We are given 11 crystals that contain carbon. We look for one whose elastic constant C12 equals 202.6 GPa to within 6.0 GPa. Each candidate is calculated separately with MACE-MPA-0 in MACE 0.3.16. For each candidate, the volume per atom is known from earlier work. We list them here.

```
candidate          volume per atom (Å³)
Si3PbC4 (P3m1)                     12.4
Y3C2I (P-3m1)                      21.5
Hf5TiC2N4 (P-3m1)                  11.6
VGaC2 (R3m)                        12.0
Mg2Sc6C (Fm-3m)                    22.0
CrMoCN (P3m1)                       9.2
HgPd3C (Pm-3m)                     14.5
ZrSi3Ge2C2 (P3m1)                  15.1
HfTi2C3 (I4/mmm)                   11.1
Zr3CN2 (P-3m1)                     12.5
Ta2V3CN4 (P3m1)                     9.8
```

Among crystals that contain carbon, a larger volume per atom mostly goes with a lower elastic constant C12. This is known from earlier results. It helps us choose the next candidate.

1. We start with Zr3CN2. The calculation gives 150.4 GPa.
2. That value is too low. A smaller volume per atom should help, so we try CrMoCN (9.2 Å³). The result is 235.2 GPa.
3. From the last two points, a straight line predicts a volume per atom of roughly 10.5 Å³. The nearest remaining crystal is HfTi2C3, with 11.1 Å³. It yields 139.5 GPa.
4. A straight line through the last two results puts the target at a volume per atom of about 9.8 Å³. Of the remaining crystals, Ta2V3CN4 comes nearest, with 9.8 Å³. It gives 200.9 GPa.

The value matches the target within the tolerance. This crystal is the one sought, found after four runs.